For Zr3HfO8 (P-42m), the biaxial strain in the (001) plane was sought at which the density equalled 7.33 g/cm³ to within 0.01 g/cm³. The runs used LDA in SIESTA. Calculations could be carried out only at -1, 0, +1 and +2 %.

The search began at 0 %, which gave 7.48 g/cm³. At this point the result was too high. It is known that stretching a crystal usually lowers its density. The search therefore moved to +2 %, which gave 7.33 g/cm³. This was within the tolerance of the target, and the search ended after two runs.